We search for the pressure at which the density of KLaHfTiO6 (F-43m) equals 6.721 g/cm³ within 0.020 g/cm³, using PBEsol in VASP 6.6.1. Runs can only be done at 0, 3, 6, 9 and 12 GPa. Nothing in between is available.

A first run at 6 GPa gives a value of 6.772 g/cm³. We know that pressure raises the density. With the value so far too high, the next setting to try is 0 GPa. It gives 6.572 g/cm³. Since the results at 0 GPa and 6 GPa bracket the target, we try 3 GPa, which lies in between, and obtain 6.674 g/cm³. No available setting meets the tolerance. The neighbours 3 GPa and 6 GPa bracket 6.721 g/cm³, and of these 3 GPa comes closest at 6.674 g/cm³. Linear interpolation puts the target near 4.4 GPa.